The question is at which biaxial strain in the (10-10) plane the volume per atom of SiGe (wurtzite) reaches 21.71 Å³, within 0.04 Å³. Calculations with PBEsol in GPAW answer it. Calculations are available only at 0, +0.8, +1.6 and +2.4 %, so the answer must be chosen from these settings.

The search begins at 0 % with a value of 21.42 Å³. It is known that stretching a crystal usually gives it more volume. The present value is too low, so the search moves to +0.8 % and obtains 21.69 Å³. The result is within the tolerance, which ends the search after two runs.